# Matching a desired Debye temperature within a set of crystals that contain thorium

Among 11 crystals that contain thorium, I looked for one with a Debye temperature of 215 K within 10 K, calculating the Debye temperature with SevenNet-0 in SevenNet for one candidate at a time.

Earlier calculations provide the mean nearest-neighbour distance for each of the candidates. These values are collected in the table below.

| candidate | structure | mean nearest-neighbour distance (Å) |
|---|---|---|
| ThHf2O6 | P-31m | 2.122 |
| ThYNi4B4C2 | Cmmm | 1.880 |
| ThSbTe | P4/nmm | 3.237 |
| ThK2F6 | P-62m | 2.429 |
| ThPb3 | Cu3Au type | 3.484 |
| ThCo2Ge2 | P4/nmm | 2.553 |
| ThSbSe | P4/nmm | 3.025 |
| ThMoB4 | Cmmm | 2.062 |
| Th4Se3SO4 | I4mm | 2.639 |
| ThPd2Ge2 | I4/mmm | 2.670 |
| ThSbS | P4/nmm | 2.816 |

Earlier results for crystals that contain thorium show that those with a larger mean nearest-neighbour distance mostly have a lower Debye temperature. I used this trend to guide the choice of candidates. The search opened with ThHf2O6, which yielded 368 K. Since the result is above the target, the next candidate was ThSbS, with a larger mean nearest-neighbour distance of 2.816 Å. This gave 207 K. With this result inside the tolerance, I identified this crystal as the one sought.